At what biaxial strain in the (010) plane does the mean nearest-neighbour distance of TiWO5 (Amm2) reach 1.868 Å, to within 0.001 Å? We answer this with calculations using r2SCAN in VASP. The calculations can be carried out only at the following settings: -3, -2, -1 and 0 %.

We begin at -3 % and obtain 1.861 Å. Our value is too low at this stage. Since stretching a crystal usually moves its atoms apart, the next setting to try is -1 %, and it gives 1.876 Å. The straight line through the last pair of points crosses the target at about -2.1 %, so the next run is at -2 %, the nearest setting. It yields 1.868 Å. This is within the tolerance, so the search stops here.